The task is to find which of 11 cadmium-doped crystals has a change in volume per atom of 1.46 %, within 0.10 %. We calculate the change in volume per atom for one candidate at a time with PBEsol in Quantum ESPRESSO.

Here are the distances to the site's neighbours of the candidates, all from earlier calculations.

```
candidate    crystal structure                      defect  mean distance to neighbours (Å)
Na3AgO                   Pm-3m  Cd-doped, cell of 35 atoms                            3.348
AlCu                      R-3m  Cd-doped, cell of 32 atoms                            2.727
Ti4O5                     I4/m  Cd-doped, cell of 36 atoms                            2.207
GaIn2N3                   P3m1  Cd-doped, cell of 36 atoms                            2.267
Zn3SeS2                   P3m1  Cd-doped, cell of 36 atoms                            2.544
LiZnN             half-Heusler  Cd-doped, cell of 48 atoms                            2.284
V3Au                     Pm-3n  Cd-doped, cell of 32 atoms                            2.718
Na3LiI4                  P-43m  Cd-doped, cell of 32 atoms                            3.100
Al3GaSbAs2P                 Pm  Cd-doped, cell of 32 atoms                            2.633
Sc2GaN3                  P-3m1  Cd-doped, cell of 24 atoms                            2.287
InPt3               Cu3Au type  Cd-doped, cell of 32 atoms                            2.825
```

Earlier results for cadmium-doped crystals show that those with a larger distance to the site's neighbours mostly have a smaller change in volume per atom. We use this to guide the choice. Our first candidate, Cd-doped Ti4O5, gives a change in volume per atom of 2.40 %. Since the result is too high, the next candidate should have a larger distance to the site's neighbours. We take Cd-doped Zn3SeS2 (2.544 Å) and get 1.45 %. This crystal meets the target of 1.46 % within the tolerance, so we stop after two runs.